We set out to find which strain along [001] under uniaxial stress gives K2Te (antifluorite) a volume per atom of 45.02 Å³, within 0.03 Å³, by calculating with WC in SIESTA. Only certain settings are open to the calculations here, namely -1, 0, +1 and +2 %.

At 0 %, the starting point, the result is 44.60 Å³.

At this point the value is too low. It is well established that stretching a crystal usually gives it more volume, so +2 % is the sensible next step. It gives 45.03 Å³. This falls within the tolerance of the target, and the search ends after two runs.